Crystals of space group P4mm selected by Sommerfeld coefficient

This section identifies which of 9 crystals of space group P4mm has a Sommerfeld coefficient of 1.9 mJ/(K²·mol of atoms), within 0.1 mJ/(K²·mol of atoms). The Sommerfeld coefficient is calculated for one candidate at a time with PBEsol+DMFT in w2dynamics 1.1.5 on the bands of Quantum ESPRESSO 7.5. A relaxation with PBEsol preceded these calculations and supplied the crystal structures. The DMFT results are for the paramagnetic state at 600 K. The table below lists the quasiparticle mass enhancement of each candidate, taken from earlier calculations.

| candidate | mass enhancement |
|---|---|
| HfTiCu3 | 1.234 |
| GaCoCuRu | 1.696 |
| AlGaCo2Cu2Ru2 | 1.649 |
| HfTiAg3 | 1.357 |
| TaAlCoRu | 1.302 |
| HfTiRu3 | 1.185 |
| TaAlCoIr | 1.170 |
| BaTiSe3 | 1.051 |
| TaAlCoPt | 1.303 |

Among crystals of space group P4mm, a larger quasiparticle mass enhancement has in earlier results mostly gone together with a larger Sommerfeld coefficient, and the selection follows this relation. The first candidate is AlGaCo2Cu2Ru2, with a Sommerfeld coefficient of 5.2 mJ/(K²·mol of atoms). Since the result is too high, HfTiCu3 is chosen next for its smaller quasiparticle mass enhancement (1.234). Its calculation yields 1.8 mJ/(K²·mol of atoms). This crystal is therefore the one sought, and the search ends.